## The elastic constant C11 of crystals of space group P3m1 that contain sulfur: a targeted search

Which of 14 crystals of space group P3m1 that contain sulfur has an elastic constant C11 of 78 GPa, within 3 GPa? The elastic constant C11 was calculated for one candidate at a time with PET-OMat-S+D3(BJ) in UPET.

The following table lists the formation energy of each candidate, taken from earlier calculations.

| candidate | formation energy (eV/atom) |
|---|---|
| Hf3SeS5 | −1.6448 |
| CdHgTeS | −0.2638 |
| CdHgS2 | −0.4373 |
| VSnS4 | −0.6539 |
| GeSnSe3S | −0.2941 |
| ZrHfS4 | −1.6838 |
| Mo4Te4Se3S | −0.4878 |
| Zn6Te2Se3S | −0.5628 |
| Zn3HgS4 | −0.6763 |
| ZrHfSn3Se5S5 | −0.8860 |
| Zn2BeS3 | −0.9211 |
| ZnSnS3 | −0.5481 |
| Zn2Hg2TeSe2S | −0.3413 |
| Mg3Zn3Te5S | −0.6811 |

Among crystals of space group P3m1 that contain sulfur, a higher formation energy has in earlier results mostly gone together with a lower elastic constant C11, and the search makes use of this.

A first calculation on ZrHfS4 yields 134 GPa. To lower the result, a candidate with a higher formation energy is needed. ZrHfSn3Se5S5, at −0.8860 eV/atom, gives 119 GPa. The value lies above the target. CdHgTeS, whose formation energy is higher at −0.2638 eV/atom, is therefore calculated next and gives 59 GPa. Linear estimate from the last two results: a formation energy of about −0.4608 eV/atom. The closest remaining candidate is CdHgS2, at −0.4373 eV/atom. It gives 78 GPa. This is the crystal that was looked for, and the search concludes after four runs.